Target: a formation energy of -0.68 eV/atom within 0.03 eV/atom, among 12 crystals with the wurtzite structure. Each candidate is calculated in turn with LAK in VASP.

For each candidate, the volume per atom from earlier calculations is as follows.

| candidate | volume per atom (Å³) |
|---|---|
| BN | 5.98 |
| InP | 26.73 |
| AlP | 20.77 |
| BP | 11.81 |
| InAs | 30.02 |
| InSb | 37.64 |
| BAs | 14.07 |
| InN | 16.17 |
| GaN | 11.78 |
| SiSn | 28.38 |
| GeSn | 30.66 |
| GaAs | 23.94 |

Earlier results for crystals with the wurtzite structure show that a larger volume per atom mostly goes with a higher formation energy. This guides the choice among the candidates.

1. First candidate: InN, giving -0.20 eV/atom.
2. The result is too high, so BN follows, with a smaller volume per atom of 5.98 Å³. It yields -1.26 eV/atom.
3. A linear estimate from the last two results places the target near a volume per atom of 11.56 Å³. The closest remaining candidate is GaN, at 11.78 Å³, giving -0.70 eV/atom.

The result is within the tolerance, and this crystal is the one sought.